Matching a target band gap within crystals that contain aluminium

Question: which of 12 crystals that contain aluminium reaches a band gap of 3.4 eV, within 0.2 eV? I answer it one calculation at a time, with AM05 in ABINIT. Structural relaxation was done separately, with PBE. The mean atomic mass is known in advance for all candidates:

```
candidate   structure  mean atomic mass (u)
Al2CoMo        P4/mmm                 52.21
Al2CoRu        P4/mmm                 53.49
AlGa3As2P2         Cm                 55.99
YScAlN3          Pmmm                 33.81
AlGaPN            R3m                 35.42
AlNO4             I-4                 17.50
AlGaAsN           R3m                 46.41
AlIn3As3P          Pm                 78.40
AlGaSbN           R3m                 58.12
AlGaAsN          Pmm2                 46.41
ScAlN2           P3m1                 24.99
AlAsO4            I-4                 27.65
```

For crystals that contain aluminium, I know from earlier results that the band gap is mostly smaller when the mean atomic mass is higher. I pick candidates accordingly. The first calculation, for AlNO4, gives 5.7 eV. The result is above the target, so the next pick has a higher mean atomic mass. That is AlGaPN, with 35.42 u, and it gives 0.0 eV. A straight line through the last two results puts the target at a mean atomic mass of about 24.73 u. Of those left, ScAlN2 comes nearest, at 24.99 u. It gives 3.1 eV. The search did not find the crystal. I expect its mean atomic mass to be between 17.50 u and 24.99 u, given the results so far and the rule that guided the search. No untried candidate lies in that window. The nearest was ScAlN2, at 3.1 eV.